The task is to identify which of 9 crystals of three elements has a volume per atom of 11.187 Å³ within 0.900 Å³. Candidates are calculated one after another with PET-OMat-S+D3(BJ), using UPET. The following table gives the known mean atomic mass of each candidate.

```
candidate  structure  mean atomic mass (u)
GaSbSe3         Pnma                    86
Cs3LiGe4        Pnma                    87
CsHgBr3     P6_3/mmc                   115
Hf3Se5S         P31m                   107
SiGe4Sn         P3m1                    73
AlIn4As5       I-4m2                    86
Si3Ge3N8        R-3m                    30
MgSnN2          R-3m                    43
Mg3ZnTe4       P-43m                    81
```

The choice of the next candidate was guided by earlier results for crystals of three elements, according to which the volume per atom mostly rises with the mean atomic mass.

1. The first candidate is Hf3Se5S, for which a volume per atom of 23.890 Å³ is obtained.
2. As the value exceeds the target, a candidate with a lower mean atomic mass is chosen, namely SiGe4Sn (73 u), which yields 24.398 Å³.
3. Against the expected tendency, SiGe4Sn gives a value further from the target, so the mean atomic mass cannot be the sole criterion. Further calculations are performed. With the result above the target, Si3Ge3N8 is selected next for its lower mean atomic mass of 30 u. This yields 9.087 Å³.
4. A straight line through the last two results places the target at a mean atomic mass of about 36 u. Of the remaining candidates, MgSnN2 (43 u) comes closest and gives 11.197 Å³.

This is within the tolerance of the target, 11.187 Å³, and this crystal is therefore identified as the one sought. The search ended after four runs.